Using r2SCAN in VASP 6.6.1, we calculate the formation energy of 15 crystals of four elements one at a time until one reaches −1.6753 eV/atom, within 0.1000 eV/atom. The table lists the mean nearest-neighbour distance of every candidate, taken from earlier calculations.

```
candidate   structure  mean nearest-neighbour distance (Å)
ZrTiPd2Si4         Pm                                2.451
GaBAsN           Pmm2                                1.826
BaCaAsI          Pmm2                                2.988
Al2GaIn5S8         C2                                2.460
SrTiBi2O6         R32                                2.062
Ca2LiReO6       Fm-3m                                2.050
CaPdS2O          Cmcm                                2.195
NbAlRhW          P4mm                                2.690
Zn2AsHO5          P-1                                1.599
LiV4BiO12         P-1                                1.780
MgZnAl4O8       F-43m                                1.917
ZrHfTi2O8        Pmmm                                2.003
AlGa4InAs6       P3m1                                2.473
YSc2Al2N5         R3m                                2.188
In4SbP2N          R3m                                2.443
```

Earlier results for crystals of four elements show that those with a larger mean nearest-neighbour distance mostly have a higher formation energy. We use this to guide the choice. First we calculate CaPdS2O, which gives a formation energy of −1.0596 eV/atom. We need a lower value, so we choose ZrHfTi2O8, with a smaller mean nearest-neighbour distance of 2.003 Å. Its result is −3.5330 eV/atom. A straight line through the last two results puts the target at a mean nearest-neighbour distance of about 2.147 Å. Of the candidates left, YSc2Al2N5 comes nearest (2.188 Å), and it gives −1.7163 eV/atom. With this crystal the search is complete after three runs, since it is the one we are looking for.